At which share of Sn replaced by In the lattice parameter a of SnO (P4/nmm) comes to 3.75 Å, within 0.01 Å, is settled here by calculations with r2SCAN+D3(BJ) in VASP. Only the settings 0, 6.25, 12.5 and 25 % were available for the runs.

First, 6.25 % is tried, giving 3.78 Å. The value is too high. Which way to move is not yet known from one run, so 25 % is tried next and gives 3.75 Å. With this value inside the tolerance, the search is complete after two runs.